**Finding the biaxial strain in the (0001) plane that gives AlGa5N6 (P3m1) a chosen band gap**

The target is a band gap of 3.54 eV for AlGa5N6 (P3m1), with a tolerance of 0.01 eV. Runs with HSE06@PBE in GPAW are made at different values of the biaxial strain in the (0001) plane until it is met. Before these calculations, all structures had been relaxed with PBEsol. Runs can be carried out at -1.5, -1, -0.5 and 0 %, and at no other setting.

A first run at 0 % gives 3.46 eV. The first run used an extreme setting, and its value was too low. Only settings on one side therefore remain. The next run uses -0.5 %. It gives 3.49 eV. The last two runs define a straight line that meets the target at roughly -1.33 %. The setting -1.5 % lies closest to this. It gives 3.54 eV. This result is within the tolerance. No further run is needed.